At what strain along [100] under uniaxial stress does the volume per atom of Co2Ni5 (Immm) reach 10.45 Å³, within 0.01 Å³? We answer this with PBEsol calculations in VASP 6.6.1. Calculations can only be run at the following settings: -1, 0, +1 and +2 %.

Starting at -1 %, we obtain 10.32 Å³. At this stage the value is too low. Given that stretching a crystal usually gives it more volume, the next setting is +1 %, at 10.41 Å³.

A straight line through the last two runs reaches the target at about +1.9 %. The nearest available setting is +2 %, which gives 10.45 Å³. That meets the tolerance, and the search finishes after three runs.

For reference, the table below gives every run in the order it was made.

```
strain (%)  volume per atom (Å³)
-1                         10.32
1                          10.41
2                          10.45
```